A crystal with the wanted substitution energy among oxygen-doped crystals that contain nitrogen

We look for a crystal among 10 oxygen-doped crystals that contain nitrogen with a substitution energy of -2.84 eV, to within 0.20 eV. Each run covers one candidate, with r2SCAN in VASP.

Earlier calculations have already provided the change in volume per atom of every candidate:

```
candidate	crystal structure	defect	change in volume (%)
YScAlInN4	Cm	O-doped, cell of 32 atoms	0.01
Ti4CN3	R-3m	O-doped, cell of 32 atoms	-0.24
Zr3N2	R-3c	O-doped, cell of 30 atoms	-0.06
Y2Sc3N5	Immm	O-doped, cell of 30 atoms	-0.42
YSc2AlN4	Cm	O-doped, cell of 32 atoms	-0.66
ZnSnN2	R3m	O-doped, cell of 28 atoms	1.09
Si3Ge3N8	R3	O-doped, cell of 28 atoms	1.74
Si3N4	P6_3/m	O-doped, cell of 28 atoms	0.99
HfTi2N3	I4/mmm	O-doped, cell of 30 atoms	0.17
Ti8CN3	P-4m2	O-doped, cell of 24 atoms	-0.15
```

In earlier results for oxygen-doped crystals that contain nitrogen, the substitution energy is mostly higher where the change in volume per atom is larger. This is used to pick candidates.

Starting with O-doped ZnSnN2, we obtain a substitution energy of -1.68 eV.

This is too high, so next is a crystal with a smaller change in volume per atom: O-doped HfTi2N3, with 0.17 %. It gives -1.43 eV.

The result for O-doped HfTi2N3 moved away from the target, against the rule of thumb, so change in volume per atom is not all that counts. The search continues. Since the value is too high, we pick O-doped YSc2AlN4, whose change in volume per atom is smaller at -0.66 %. The result is -2.77 eV.

With the target, -2.84 eV, met, this is the crystal sought. The search ends after three runs.